## The density of crystals that contain tellurium: a targeted screening

Which of 9 crystals that contain tellurium has a density of 6.75 g/cm³, within 0.04 g/cm³? We calculate the density one candidate at a time with PBE+D3(BJ) in SIESTA. Each candidate's mean atomic mass, already known, appears in the table below.

```
candidate      structure  mean atomic mass (u)
Sb2Te2Se            R-3m                   116
Zn3Hg3Te2Se3S       P31m                   110
MgHg3Te2S2          P3m1                   118
MgHgTeSe            Pmm2                   108
Cd6Te4SeS           C222                   108
HgPbTeSe            P3m1                   154
AlAgTe2            I-42d                    98
ZnIn2Te4           I-42m                   115
ZnHgTeSe            Pmm2                   118
```

Among crystals that contain tellurium, a higher mean atomic mass has mostly gone with a higher density in earlier results, which helped direct the search.

1. The search starts with Sb2Te2Se, for which the density is 6.40 g/cm³.
2. Since the result lies below the target, we turn to a crystal with a higher mean atomic mass, namely ZnHgTeSe (118 u), which yields 6.73 g/cm³.

The search thus ends with this crystal as the one that was sought.